Finding the strain along [110] under uniaxial stress that gives CdS (zinc blende) a target minimum direct gap

The search looks for the strain along [110] under uniaxial stress that brings the minimum direct gap of CdS (zinc blende) to 1.479 eV within 0.005 eV, using r2SCAN calculations in the unnamed plane-wave code. Calculations can be run at 0, +1, +2 and +3 % and at no other settings.

A first run at 0 % yields 1.543 eV. The first run was made at an end of the range, and its value exceeds the target. This leaves settings on one side only, and +2 %, run next, gives 1.479 eV. This meets the target 1.479 eV within the tolerance. The search ends here, after two runs.